## Matching a chosen density of states near the Fermi level within a set of crystals that contain chromium

The question here is which of 11 crystals that contain chromium has a density of states near the Fermi level of 0.39 states/eV per atom, within 0.02 states/eV per atom. We calculate the density of states near the Fermi level one candidate at a time, with revTPSS in VASP 6.6.1. Structure relaxation was done in an earlier step, using PBEsol.

The following table gives the mean atomic mass of each candidate, known before the search starts.

| candidate | structure | mean atomic mass (u) |
|---|---|---|
| Cr2Cu2AsP | P4mm | 56 |
| Cr3Fe3Sn2 | P-6m2 | 70 |
| Li2CrO2 | P-3m1 | 20 |
| CrB4 | Immm | 19 |
| ZrCrCN | P4/mmm | 42 |
| NbCrN2 | P4/mmm | 43 |
| Cr4AlSnC2 | P-6m2 | 47 |
| Cr3PtTe3Se | P3m1 | 102 |
| ZrHfCr2W2 | Imm2 | 124 |
| CrMoN2 | P-3m1 | 44 |
| NbCrCN | R3m | 43 |

The search draws on a trend seen in earlier results for crystals that contain chromium: a higher mean atomic mass mostly comes with a higher density of states near the Fermi level.

1. We start with Cr3Fe3Sn2, which gives 0.66 states/eV per atom.
2. We need to come down, so we try Li2CrO2, whose mean atomic mass of 20 u is lower. The calculation gives 0.27 states/eV per atom.
3. Drawing a straight line through the two latest results, we expect the target near a mean atomic mass of 35 u. The closest remaining candidate is ZrCrCN (42 u), which gives 0.35 states/eV per atom.
4. From the last two results, a linear estimate gives a mean atomic mass of about 53 u. Cr2Cu2AsP, at 56 u, is the closest remaining candidate, and the calculation gives 0.40 states/eV per atom.

The result lies within the tolerance, which makes this crystal the answer.